For 13 crystals that contain silicon, an elastic constant C12 of 112.65 GPa is sought, within 4.00 GPa. One candidate at a time is calculated, using PET-OMAD-S in UPET 0.3.1. For each candidate, formation energy has already been calculated. The results are given in the table.

\begin{tabular}{lr}
\hline
candidate & formation energy (eV/atom) \\
\hline
NbSi4C5 (P3m1) & -0.094 \\
Hf4TiTa5Si6 (P3) & -0.712 \\
HfMoSi (P-62m) & -0.721 \\
Si4SnC5 (I-4m2) & 0.004 \\
Si5GeC4 (R3m) & -0.033 \\
Ti3SiGe2 (P6\_3/mmc) & -0.488 \\
AlAgSiTe4 (I-4) & -0.180 \\
MgHgPtSi (P6\_3mc) & -0.431 \\
TiWSiC (R3m) & -0.465 \\
ZrPtSi (half-Heusler) & -1.062 \\
LaZn3Si2 (P6/mmm) & -0.209 \\
Si3Ge2SnC2 (P3m1) & 0.338 \\
Si5GeSnC5 (R3) & 0.077 \\
\hline
\end{tabular}

Earlier results are available for crystals that contain silicon. They show that those with a higher formation energy mostly have a lower elastic constant C12, and the candidates are chosen accordingly.

For HfMoSi, taken first, an elastic constant C12 of 118.23 GPa is found. The value is too high. The next candidate, Hf4TiTa5Si6, has a higher formation energy (-0.712 eV/atom). For it, 142.87 GPa is obtained. The result for Hf4TiTa5Si6 does not follow the rule of thumb. It is further from the target. More than the formation energy must matter. The search continues. To bring the value down, the next crystal needed a higher formation energy. I took MgHgPtSi, with -0.431 eV/atom, and the result was 111.41 GPa. This is the crystal that was looked for, and the search ends.